Here we search for the pressure that gives Si5Ge3 (Cmm2) a minimum direct gap of 0.707 eV, with a tolerance of 0.005 eV, by running G0W0@PBE calculations in VASP. Before these calculations, the crystal structures had been relaxed with a different method, PBE. Runs are available at 0, 2, 4 and 6 GPa and at no other settings.

To begin, we try 0 GPa. The result is 0.814 eV. The value from the first run, made at the end of the range, is too high. The remaining settings all lie on one side, so 4 GPa comes next. It yields 0.746 eV. From a linear estimate through the last two runs we get about 6.3 GPa, so we run at the nearest available setting, 6 GPa. It gives 0.709 eV. That is within the tolerance, and no further runs are needed.